Finding a crystal with a chosen Debye temperature among crystals of space group P1

This section searches 11 crystals of space group P1 for a Debye temperature of 505.80 K, with a tolerance of 10.00 K. The Debye temperature is calculated for each candidate in turn, with MACE-MPA-0 in MACE.

Earlier calculations give the mean nearest-neighbour distance of each candidate, as listed below.

<table>
<tr><th>candidate</th><th>mean nearest-neighbour distance (Å)</th></tr>
<tr><td>TiV7O16</td><td>1.8444</td></tr>
<tr><td>BPSO3</td><td>1.5671</td></tr>
<tr><td>MgZn2CdO4</td><td>2.0019</td></tr>
<tr><td>Ta4Nb2CN2</td><td>2.1676</td></tr>
<tr><td>HfTi2Si3O12</td><td>1.6896</td></tr>
<tr><td>ScTiInSiO7</td><td>1.7979</td></tr>
<tr><td>Zn4SiGe3N8</td><td>1.8878</td></tr>
<tr><td>Al2Ga4As5P</td><td>2.4423</td></tr>
<tr><td>Al3Pd2Pt2Ge</td><td>2.5923</td></tr>
<tr><td>Hf2Sn2SeS7</td><td>2.5647</td></tr>
<tr><td>Zn2CdSe2S</td><td>2.4558</td></tr>
</table>

Among crystals of space group P1, a larger mean nearest-neighbour distance has mostly gone with a lower Debye temperature in earlier results, and the search uses this as a guide.

1. Starting with Zn2CdSe2S, the Debye temperature comes out at 241.37 K.
2. The result is below the target. The next candidate, ScTiInSiO7, has a smaller mean nearest-neighbour distance of 1.7979 Å and gives 509.05 K.

That matches the target of 505.80 K, and the search stops with this crystal.